### Target volume per atom of In4As3P (R3m): scan over strain along [11-20] under uniaxial stress

The question was at which strain along [11-20] under uniaxial stress the volume per atom of In4As3P (R3m) would come to 27.82 Å³, with a tolerance of 0.02 Å³. Calculations with GFN1-xTB in tblite were used to answer it. Only the settings -2.4, -1.2, 0, +1.2 and +2.4 % were accessible to the calculations.

Starting at 0 %, the calculation returned 27.67 Å³. Because stretching a crystal usually gives it more volume, a value that was too low pointed towards +2.4 %. The run at +2.4 % gave 27.82 Å³. That result was close enough to 27.82 Å³, so the search stopped after two runs.